Here the aim is to find, among 9 films with (11-20) faces, one with an ionisation energy of 5.35 eV, within 0.05 eV. The calculations use PBE in GPAW 26.7.0 and cover one candidate at a time. Before these calculations, the structures were relaxed with PBEsol.

The following table collects known values. It lists the band gap of each candidate, as found in earlier calculations.

| candidate | crystal structure | film | band gap (eV) |
|---|---|---|---|
| GaTlAsP(11-20) | P3m1 | 8.2 Å | 0.99 |
| Si2GeSn(11-20) | P3m1 | 4.1 Å, H-capped | 2.59 |
| ScAgS2(11-20) | R3m | 3.7 Å | 1.93 |
| Ag2IBr(11-20) | R3m | 4.5 Å | 2.07 |
| CaAlCuSb2(11-20) | P3m1 | 8.8 Å | 0.48 |
| NaBiSeS(11-20) | R3m | 6.1 Å | 0.72 |
| GaInP2(11-20) | R3m | 8.0 Å | 1.34 |
| Pb2SeS(11-20) | P3m1 | 5.0 Å | 1.73 |
| Al2BiAs(11-20) | P3m1 | 6.4 Å | 0.26 |

The choice is guided by earlier results. For films with (11-20) faces, those with a larger band gap mostly show a higher ionisation energy.

The first candidate is Pb2SeS(11-20). Its ionisation energy comes out as 4.28 eV. The value is too low. So the search moves to a larger band gap. The next candidate is Si2GeSn(11-20) (2.59 eV), which gives 5.38 eV. The value is close enough to 5.35 eV. This crystal is therefore the answer.